# Picking from crystals that contain hafnium the crystal closest to a target formation energy

Question: which of 12 crystals that contain hafnium has a formation energy of -3.1094 eV/atom, within 0.1000 eV/atom? We calculate the formation energy with PBEsol in VASP, one candidate at a time. Here is the mean nearest-neighbour distance of each candidate, known from earlier calculations:

| candidate | mean nearest-neighbour distance (Å) |
|---|---|
| Hf2W3N5 (R-3m) | 2.1834 |
| HfTi3H8 (I4/mmm) | 1.9156 |
| HfPd5 (F-43m) | 2.6987 |
| ZrHfSiO6 (P222_1) | 1.7666 |
| HfMn6Sn6 (P6/mmm) | 2.6985 |
| HfTi7Si8 (Fmmm) | 2.6132 |
| ZrHfIn2 (Pmc2_1) | 2.8406 |
| HfW2 (cubic Laves) | 2.8199 |
| HfSnO4 (C2/m) | 2.0446 |
| Zr3HfTi2N4 (Cm) | 2.1361 |
| Hf5TiN6 (P2/m) | 2.2121 |
| Sr2HfPbO6 (Pmm2) | 2.1660 |

In earlier results for crystals that contain hafnium, mean nearest-neighbour distance and formation energy mostly rise together: a larger mean nearest-neighbour distance, a higher formation energy. That tells us where to look.

First candidate: HfPd5. Its formation energy comes out at -0.4102 eV/atom. Too high. So next a crystal with a smaller mean nearest-neighbour distance: ZrHfSiO6, whose mean nearest-neighbour distance is 1.7666 Å. It gives -3.1296 eV/atom. That settles it. This crystal is the one looked for.